The task is to find a crystal with a change in volume per atom of 0.8 %, within 0.2 %, among 11 point defects in crystals that contain sulfur. Calculations run one by one with PBEsol in VASP. The following table gives the distance to the site's neighbours of each candidate. All values come from earlier calculations.

```json
[
  {"candidate": "Mg4TeSeS2", "crystal structure": "Imma", "defect": "Br-doped, cell of 32 atoms", "mean distance to neighbours (Å)": 2.95},
  {"candidate": "KCSN", "crystal structure": "Pbcm", "defect": "12.5% Ca", "mean distance to neighbours (Å)": 2.48},
  {"candidate": "Au3AsS3", "crystal structure": "R3c", "defect": "Pb-doped, cell of 28 atoms", "mean distance to neighbours (Å)": 2.73},
  {"candidate": "ScVSi2S2", "crystal structure": "P4mm", "defect": "As-doped, cell of 24 atoms", "mean distance to neighbours (Å)": 2.60},
  {"candidate": "CdHg2S3", "crystal structure": "P3m1", "defect": "Ag-doped, cell of 24 atoms", "mean distance to neighbours (Å)": 2.46},
  {"candidate": "Cd5Se2S3", "crystal structure": "R3m", "defect": "16.7% Sb", "mean distance to neighbours (Å)": 2.73},
  {"candidate": "Zn2CdTeS2", "crystal structure": "P3m1", "defect": "P-doped, cell of 36 atoms", "mean distance to neighbours (Å)": 2.41},
  {"candidate": "Co9S8", "crystal structure": "Fm-3m", "defect": "O-doped, cell of 34 atoms", "mean distance to neighbours (Å)": 2.10},
  {"candidate": "MgAg2SnS4", "crystal structure": "I-4", "defect": "Ga-doped, cell of 32 atoms", "mean distance to neighbours (Å)": 2.28},
  {"candidate": "Cu2ZnSnS4", "crystal structure": "I-42m", "defect": "Hg-doped, cell of 32 atoms", "mean distance to neighbours (Å)": 2.52},
  {"candidate": "PtS", "crystal structure": "P4_2/mmc", "defect": "Cl-doped, cell of 32 atoms", "mean distance to neighbours (Å)": 2.39}
]
```

Among point defects in crystals that contain sulfur, a larger distance to the site's neighbours mostly goes with a larger change in volume per atom. This is known from earlier results. The search uses it to pick candidates.

The search starts with Br-doped Mg4TeSeS2, which gives 2.3 %.

Too high. So the next pick has a smaller distance to the site's neighbours. Pb-doped Au3AsS3, with 2.73 Å, gives 1.1 %.

That is too high. Next comes a crystal with a smaller distance to the site's neighbours: As-doped ScVSi2S2, at 2.60 Å. It gives 0.8 %.

The target was 0.8 %. This crystal meets it. No further candidates are needed.